This search seeks the biaxial strain in the (001) plane at which the mean nearest-neighbour distance of Ge3As4 (I-43d) equals 2.4763 Å within 0.0005 Å, computed with r2SCAN in GPAW. Calculations are available only at -1.6, -0.8, 0, +0.8 and +1.6 %.

The run at 0 % returns 2.4739 Å.

The current value is too low, and stretching a crystal usually moves its atoms apart. The search therefore moves to +1.6 %, with 2.4766 Å.

This satisfies the tolerance, and the search is complete after two runs.

Interpolation between the runs places exactly 2.4763 Å at about +1.422 %.